Which of 9 crystals of space group I422 has a bulk modulus of 127 GPa, within 3 GPa? The bulk modulus is calculated for one candidate at a time with MACE-MPA-0 in MACE.

From earlier calculations, the candidates have the following formation energies.

| candidate | formation energy (eV/atom) |
|---|---|
| Zr4CoAu | -0.284 |
| Na4MgAu | -0.134 |
| ZnAl4Ni | -0.217 |
| CoAuPb4 | 0.150 |
| In4NiCu | -0.064 |
| Zr4CoCu | -0.175 |
| Cr4BC | -0.209 |
| In4NiAg | -0.036 |
| ScNbSn4 | -0.201 |

Earlier results for crystals of space group I422 show that those with a higher formation energy mostly have a lower bulk modulus, which guides the choice of candidates.

1. The first calculation, of CoAuPb4, yields 60 GPa.
2. Since the value is too low, In4NiAg follows, with its lower formation energy of -0.036 eV/atom. The result is 59 GPa.
3. The value for In4NiAg runs against the expected trend, and formation energy alone does not determine the outcome. To raise the result, Na4MgAu, with a lower formation energy of -0.134 eV/atom, is calculated next: 16 GPa.
4. With Na4MgAu the result moved away from the target, so formation energy is an imperfect guide. To raise the result, Zr4CoAu, with a lower formation energy of -0.284 eV/atom, is calculated next: 127 GPa.

It is thus the crystal sought, found after four runs.